We sought the biaxial strain in the (001) plane at which the density of BaSrZrSnO6 (F-43m) reaches 6.159 g/cm³, within 0.010 g/cm³, using rigid-ion Morse calculations in LAMMPS. Only the settings -0.8, 0, +0.8 and +1.6 % are accessible in the present set of runs.

We started at +1.6 %, which gives 6.082 g/cm³. At this stage the result was too low. It is known that stretching a crystal usually lowers its density, so +0.8 % was chosen next, giving 6.153 g/cm³. Since this result is within the tolerance, no further runs were needed. In total, the search took two runs.